Determination of the biaxial strain in the (001) plane at which Ti2PdIrSi4 (Pm) attains a specified strain normal to the plane

The aim is to find the biaxial strain in the (001) plane at which Ti2PdIrSi4 (Pm) has a strain normal to the plane of -2.803 %, to within 0.400 %. Calculations were performed with MACE-MPA-0 using MACE. Calculations are available only at the following settings: -3, -1.5, +1.5 and +3 %.

The run at +3 %, the first of the series, gives -3.731 %.

As a crystal that is stretched in a plane usually gets thinner across it, and the value obtained so far was too low, the search continued with -1.5 %. The result was 2.127 %.

Since the target falls between the values at -1.5 % and +3 %, +1.5 % is chosen next, yielding -1.916 %.

For this entry no available setting is accepted. The target, -2.803 %, falls between the results at +1.5 % and +3 %, two neighbouring settings, and neither is within the tolerance. The closest value, -1.916 %, comes from +1.5 %. On a straight line between the two results the target corresponds to about +2.2 %.

The following table gives all runs described above, in the order in which they were made.

| strain (%) | normal strain (%) |
|---|---|
| 3 | -3.731 |
| -1.5 | 2.127 |
| 1.5 | -1.916 |